# A search among single layers that contain sulfur for a given minimum direct gap

Calculations with PBE+D3(BJ) in the unnamed code are made one candidate at a time to find which of 15 single layers that contain sulfur has a minimum direct gap of 2.067 eV, within 0.060 eV. For each candidate, the mean nearest-neighbour distance from previous calculations is given in the table below.

| candidate | mean nearest-neighbour distance (Å) |
|---|---|
| Au2SO4 | 1.660 |
| SnSeS | 2.635 |
| BiSb3Te5S | 2.774 |
| AlGa2In3Se3S3 | 2.491 |
| GaInTeS | 2.601 |
| HfS2 | 2.546 |
| Zr3Hf2S10 | 2.552 |
| ZrHfSn2S8 | 2.539 |
| In6TeSe2S3 | 2.618 |
| LuBiS2O | 2.446 |
| MgAu2SiS4 | 2.237 |
| ZrHf2Se4S2 | 2.601 |
| WMo2S6 | 2.405 |
| Hf3SeS5 | 2.553 |
| Ga2SeS | 2.379 |

The choice of candidates follows a trend seen in earlier results for single layers that contain sulfur, where a larger mean nearest-neighbour distance mostly goes with a smaller minimum direct gap.

First, SnSeS is calculated. Its minimum direct gap is 0.968 eV.

The result is too low. The next candidate, MgAu2SiS4, has a smaller mean nearest-neighbour distance (2.237 Å) and gives 1.892 eV.

This is below the target, so the next candidate has a smaller mean nearest-neighbour distance: Au2SO4, with a mean nearest-neighbour distance of 1.660 Å. It gives 2.086 eV.

The search ends here, since this crystal meets the target within the tolerance.